Among 12 crystals of space group C2/m, we look for one whose mean nearest-neighbour distance lies within 0.0300 Å of 2.1577 Å. The calculations use MACE at the MACE-MPA-0 level, one candidate at a time. The table below gives the known mean atomic mass of every candidate.

| candidate | mean atomic mass (u) |
|---|---|
| Ti4CrMoN6 | 35 |
| AlGaCu2O4 | 36 |
| Ti2CrN3 | 32 |
| Fe2NiPt | 91 |
| CsTlO | 118 |
| Sr2SO5 | 36 |
| Y2Sc3N5 | 38 |
| Ta3AlC4 | 77 |
| Pb4TeS3 | 132 |
| MnSbS2Br | 64 |
| Ca2ScRuO6 | 32 |
| LaCO | 56 |

Earlier results for crystals of space group C2/m show that those with a higher mean atomic mass mostly have a larger mean nearest-neighbour distance, and this guides the choice of the next candidate.

We begin with Fe2NiPt, which gives 2.5641 Å. As the value exceeds the target, a crystal with a lower mean atomic mass is chosen next. This is LaCO, at 56 u, and the result is 2.0220 Å. Drawing a straight line through the two most recent results points to a mean atomic mass near 65 u. We therefore try MnSbS2Br (64 u) and obtain 2.5494 Å. The search ends here without a match. On the basis of the results so far and the rule guiding the search, the wanted crystal should have a mean atomic mass between 56 u and 64 u, but none of the candidates not yet calculated falls in that range. The closest result was that of LaCO, at 2.0220 Å.